Our target is a density of 13.493 g/cm³, with a tolerance of 0.100 g/cm³. The candidates are 10 crystals that contain copper. We compute their densities one by one with PBEsol in VASP. The table below gives the known mean atomic mass of every candidate.

| candidate | mean atomic mass (u) |
|---|---|
| CaCu2Cl4 (I4/mmm) | 44.14 |
| CuO2 (Cmcm) | 31.85 |
| MgCu2 (cubic Laves) | 50.47 |
| CuTe (Pmmn) | 95.57 |
| SrCu2As2 (I4/mmm) | 72.91 |
| Cu2Au (Cmcm) | 108.02 |
| CuO (CsCl type) | 39.77 |
| Al3Cu (P-4m2) | 36.12 |
| Ga2Cu (P1) | 67.66 |
| Cu2O (antifluorite) | 47.70 |

We can use a trend found in earlier results for crystals that contain copper. In these crystals, the density is mostly higher where the mean atomic mass is higher. That guides our choice.

1. Step 1: calculate CuTe. The result is 7.158 g/cm³.
2. That value is too low. A higher mean atomic mass should help, so we try Cu2Au (108.02 u). The result is 13.473 g/cm³.

That is close enough to 13.493 g/cm³. This crystal is our answer.